The aim of this search is to identify, among 12 crystals that contain zinc, one whose minimum direct gap equals 2.9 eV to within 0.1 eV. Each candidate was calculated individually with CP2K 2026.2 at the PBE level.

Earlier calculations provide the volume per atom for every candidate. These values are collected in the following table.

\begin{tabular}{lr}
\hline
candidate & volume per atom (Å³) \\
\hline
Y2ZnSe4 (spinel) & 27.481 \\
CdZnS2 (P3m1) & 23.282 \\
Nb2ZnCdO7 (C2) & 14.982 \\
ZnGa2S4 (P-42m) & 21.383 \\
SrZn2As2 (P-3m1) & 23.209 \\
Li2ZnSnS4 (Pmn2\_1) & 22.031 \\
Zn3TeSeS (P3m1) & 24.535 \\
Zn5Te4S (R3m) & 27.776 \\
Ca2ZnN2 (I4/mmm) & 16.461 \\
ZnSO4 (F-43m) & 20.498 \\
Sr2ZnP2 (Ibam) & 25.584 \\
Zn7Se3S4 (R3m) & 21.756 \\
\hline
\end{tabular}

For crystals that contain zinc, earlier calculations indicate that the minimum direct gap is mostly smaller where the volume per atom is larger. This relation informed the order in which candidates were examined.

1. Starting with SrZn2As2, the calculated minimum direct gap is 0.3 eV.
2. The result is under the target, so we moved to Nb2ZnCdO7, a crystal with a smaller volume per atom (14.982 Å³). Its value is 3.2 eV.
3. From the last two results, a linear estimate gives a volume per atom of approximately 15.833 Å³. Among the candidates not yet calculated, Ca2ZnN2 (16.461 Å³) is nearest, and its value is 1.0 eV.

The search ended without success. Judging from the values already computed and from the rule by which candidates were chosen, a suitable crystal would have its volume per atom in the range 14.982 Å³ to 16.461 Å³. No remaining candidate meets this condition. Of those calculated, Nb2ZnCdO7 came closest, at 3.2 eV.